Search over share of Ge replaced by P for the lattice parameter c of GeSn (Pm)

Goal: find the share of Ge replaced by P at which GeSn (Pm) has a lattice parameter c of 8.5450 Å, within 0.0060 Å. We use PBEsol calculations in GPAW. Values are available at 0, 6.25, 12.5 and 25 %. Other settings have no entries.

First run: at 12.5 %, 8.5777 Å. Too high. A single run gives no direction, so we try 25 %. The result is 8.5443 Å. That is within the tolerance. In total the search took two runs. For exactly 8.5450 Å, interpolation between the runs gives about 24.74 %.